**On the biaxial strain in the (001) plane required for a specified maximum zone-centre phonon frequency without LO shift in Si2Ge3Sn (I-4m2)**

At which biaxial strain in the (001) plane does the maximum zone-centre phonon frequency without LO shift of Si2Ge3Sn (I-4m2) come to 356.3 cm⁻¹, within a tolerance of 0.9 cm⁻¹? Calculations with PET-OMat-S, carried out in UPET 0.3.1, are used to answer this. Runs were possible at 0, +1, +2 and +3 % only, and the discussion below is confined to these settings.

As a starting point, the calculation at +3 % gives 354.3 cm⁻¹. An extreme setting was chosen for the first run, and the result falls short of the target. Consequently the search is confined to one side of the range. The next run, at +1 %, returns 364.4 cm⁻¹. Since the results at +1 % and +3 % bracket the target, an intermediate setting, +2 %, is chosen next. The result is 358.6 cm⁻¹. No available setting reproduces the target of 356.3 cm⁻¹ within the tolerance. The target lies between the results for the neighbouring settings +2 % and +3 %, yet neither is sufficiently close. The nearer of the two is +3 %, with 354.3 cm⁻¹, and a linear interpolation between the two results reaches the target at approximately +2.5 %.